Target: a lattice parameter c of 5.1440 Å ± 0.0020 Å for ZnSiN2 (P3m1), by adjusting the pressure. Calculations: PET-OMAD-S+D3(BJ), UPET. Only the settings 0, 1.5, 3 and 4.5 GPa are available for runs.

A first run at 0 GPa yields 5.1776 Å.

The current result is too high, and pressure usually shortens the lattice parameters. The search therefore moves to 3 GPa and obtains 5.1547 Å.

From a linear estimate the target lies at about 4.4 GPa. Running at the nearest setting, 4.5 GPa, yields 5.1442 Å.

This meets the target of 5.1440 Å within tolerance, and the search ends after three runs in total.